Using PBE in VASP 6.6.1, we search for the biaxial strain in the (0001) plane at which the minimum optical phonon frequency of MnSe (NiAs type) equals 64.1 cm⁻¹, give or take 0.9 cm⁻¹. Since calculations could be done at 0, +1, +2 and +3 % only, the question must be answered among these values.

We begin at 0 % and obtain 81.8 cm⁻¹. Starting from the end of the range gave a value that was too high. That leaves settings on one side only. With +1 % the result is 71.6 cm⁻¹. Fitting a straight line to the last two runs puts the target at about +1.7 %. We take +2 %, as close as we can get, and find 64.4 cm⁻¹. That is close enough to 64.1 cm⁻¹, and the search stops after three runs.

All of the calculations mentioned so far appear below, listed in the order in which they were run.

| strain (%) | min. optical phonon at Γ (cm⁻¹) |
|---|---|
| 0 | 81.8 |
| 1 | 71.6 |
| 2 | 64.4 |